We asked at which pressure the lattice parameter c of Ba2TiRuO6 (P4/mmm) reaches 8.05 Å, to within 0.01 Å, and answered this with CHGNet 0.3.0 calculations in the chgnet package. Only the settings 0, 2, 4 and 6 GPa are accessible in these calculations.

At 0 GPa, the first calculation yields 8.09 Å. Our value is too high. We know that pressure usually shortens the lattice parameters, so the next setting to try is 4 GPa, and it yields 8.02 Å.

Fitting a straight line to the last two points gives an estimate of about 2.3 GPa. The next run is at the nearest available setting, 2 GPa, and gives 8.05 Å. With this, the target of 8.05 Å is met within the tolerance, and the search is finished after three runs.